**Finding a target volume per atom among crystals of space group C2/m**

We search 13 crystals of space group C2/m for a volume per atom of 18.961 Å³, within 0.600 Å³, calculating one candidate at a time with LDA in SIESTA. For each candidate, the table gives the known mean atomic mass.

| candidate | mean atomic mass (u) |
|---|---|
| B3SbN2 | 30.37 |
| AlBP2 | 24.93 |
| YCI | 75.94 |
| HfPbH6 | 48.97 |
| ZnSiO3 | 28.29 |
| YSc2AlN4 | 32.73 |
| Zr2CN | 52.12 |
| WMoSe4 | 99.28 |
| Mo2Se3S | 76.81 |
| Ta6WC7 | 96.69 |
| V2CoSe4 | 68.10 |
| V3Te4 | 94.75 |
| Sn2Pb3S5 | 101.93 |

Earlier results on crystals of space group C2/m point to a trend: where the mean atomic mass is higher, the volume per atom is mostly larger. This trend guides the choice.

The first candidate is Sn2Pb3S5. It gives 24.699 Å³. The value is too high. Next comes V2CoSe4, whose mean atomic mass of 68.10 u is lower, and it gives 15.893 Å³. A linear estimate from the last two results points to a mean atomic mass of about 79.89 u. We take Mo2Se3S, at 76.81 u the closest remaining candidate, and obtain 19.067 Å³. That value matches the target, 18.961 Å³, and the search ends after three runs.